# Control of the biaxial strain in the (100) plane to set the volume per atom of AlIn3Sb2As2 (C2)

At which biaxial strain in the (100) plane does AlIn3Sb2As2 (C2) attain a volume per atom of 30.17 Å³ (tolerance 0.03 Å³)? This is addressed with MACE-MPA-0+D3(BJ) calculations performed in MACE 0.3.16. Calculations are available only at the following settings: -1.6, -0.8, 0, +0.8 and +1.6 %.

The search starts at 0 %, giving 29.87 Å³. The result so far is too low. Given that stretching a crystal usually gives it more volume, +0.8 % is chosen next and yields 30.03 Å³. From a straight line through the last two runs, the target lies at about +1.50 %. The run at +1.6 %, the closest available setting, gives 30.18 Å³. This agrees with the target within the tolerance. The search ends after three runs.